The biaxial strain in the (0001) plane is sought at which TaNb5N6 (P-6m2) has a mean nearest-neighbour distance of 2.232 Å within 0.002 Å. Each run is a PBE calculation in VASP. Calculations are available only at -1.2, 0, +1.2 and +2.4 %.

At +1.2 %, the first result is 2.222 Å. So far the value is too low, and stretching a crystal usually moves its atoms apart. This points to +2.4 %, which gives 2.233 Å. The target 2.232 Å is met within the tolerance, which ends the search after two runs.